Calculations with VASP at the PBEsol level are used to find the strain along [010] under uniaxial stress at which ZnSnO3 (C2/m) has a transverse strain of −0.6 % ± 0.1 %. No runs are provided outside the set -2, -1, +1 and +2 %.

The first run, at −1 %, gives 0.3 %.

Value so far: too high. Physically, a crystal that is stretched in one direction usually shrinks across it. The search therefore moves to +1 %, with the result −0.3 %.

From the last two points, a straight line predicts the target at about +2.0 %. Running at +2 %, the nearest available value, gives −0.6 %.

That lies within the tolerance, so no further runs are made.